At what biaxial strain in the (001) plane does SiGe3 (C2/m) have a mean nearest-neighbour distance of 2.3860 Å, within 0.0010 Å? Calculations with PBEsol in GPAW 26.7.0 answer this. Of all possible settings, only -3, -2, -1 and 0 % are covered by calculations.

The first run, at 0 %, gives 2.4159 Å. At this point the value is too high. From physics, stretching a crystal usually moves its atoms apart, so -1 % comes next, with a result of 2.4062 Å. On a straight line through the previous two results the target falls at about -3.1 %. Running at -3 %, the nearest setting, gives 2.3860 Å. Here the result is close enough to 2.3860 Å to fall within the tolerance, which ends the search.